Aim: among 15 crystals that contain copper, find one with an elastic constant C13 of 36 GPa, within 4 GPa. Candidates are calculated one by one with MACE-MPA-0 in MACE.

Each candidate has a known volume per atom from earlier calculations. They are as follows.

| candidate | structure | volume per atom (Å³) |
|---|---|---|
| In2Cu2Ag2Au3 | P3m1 | 17.53 |
| Al4NiCu2Pt | P4/mmm | 13.17 |
| Cu2Ag2Au3Sn2 | P3m1 | 17.99 |
| InCuO | P4_322 | 17.57 |
| AlCuAg | P3m1 | 15.22 |
| CaCu2SnSe4 | I-42m | 26.44 |
| TiCdNiCu | P4mm | 15.07 |
| Al2CuAgS4 | I-4 | 20.24 |
| CuPtSn2 | P-3m1 | 20.29 |
| CuAgPt2 | P4/mmm | 15.25 |
| AlNiCu | P3m1 | 12.43 |
| CoNi2Cu4Pt | P4/mmm | 12.13 |
| Cu5Ag | P4/mmm | 13.08 |
| GaInCu2Pd2 | P-6m2 | 15.19 |
| YCu2PS2 | I4/mmm | 20.83 |

For crystals that contain copper, earlier results link a larger volume per atom with a lower elastic constant C13 in most cases. That trend steers the choice of candidate. The first candidate is Al2CuAgS4, with an elastic constant C13 of 58 GPa. That is too high, so next comes a crystal with a larger volume per atom: YCu2PS2, at 20.83 Å³. It gives 34 GPa. This crystal is the one sought. The search is complete after two runs.